Calculations at the PBE+D3(BJ) level with VASP were used to find the pressure for which the lattice parameter b of BiSbSe3 (Cm) equals 3.97 Å to within 0.01 Å. Only the settings 0, 1.5, 3, 4.5 and 6 GPa could be sampled in the calculations.

The first calculation, performed at 6 GPa, yielded 3.89 Å.

The value obtained so far was too low. Since pressure usually shortens the lattice parameters, the search moved to 3 GPa, which gave 3.94 Å.

A straight line through the last two runs reaches the target at about 1.2 GPa. The nearest available setting, 1.5 GPa, gave 3.97 Å.

This is within the tolerance, and the search was therefore ended.